**The biaxial strain in the (110) plane at which Sr2TaGaO6 (Fm-3m) reaches a target static permittivity**

Target: a static permittivity of 42.90 for Sr2TaGaO6 (Fm-3m), within 1.00, reached by adjusting the biaxial strain in the (110) plane. Method: PBEsol, in VASP 6.6.1. The possible settings for a run are limited to 0, +1, +2 and +3 %, so the answer has to be found among these values.

Starting at 0 %, the result is 34.97.

The starting setting was the most extreme one available, and the value it produced was too low. It follows that the answer must lie among the settings on one side only. The next step therefore takes +2 %, with the result 46.25.

From the last two results a linear estimate of +1.4 % follows. The nearest available setting to this is +1 %, which gives 39.09.

The target of 42.90 lies between the results for +1 % and +2 %, which are neighbouring settings, but neither result is within the tolerance. The closest is +2 %, with 46.25. A straight line between the two results reaches the target at about +1.5 %.